I need the strain along [110] under uniaxial stress at which SrTiO3 (cubic perovskite) has a uniaxial stress of -3.524 GPa, with a tolerance of 0.600 GPa. To find it I ran rigid-ion Morse calculations in LAMMPS at several settings. Runs are available only at -2.4, -1.2, +1.2 and +2.4 %.

A first calculation at +1.2 % yields 2.946 GPa.

It is known that more stretching needs more tensile stress. The value I have is too high, so I stepped to -2.4 % on the appropriate side and obtained -6.549 GPa.

A linear estimate from the last two points puts the target near -1.3 %. I ran the closest setting, -1.2 %, and got -3.158 GPa.

This is close enough to the target of -3.524 GPa, and the search ends after three runs.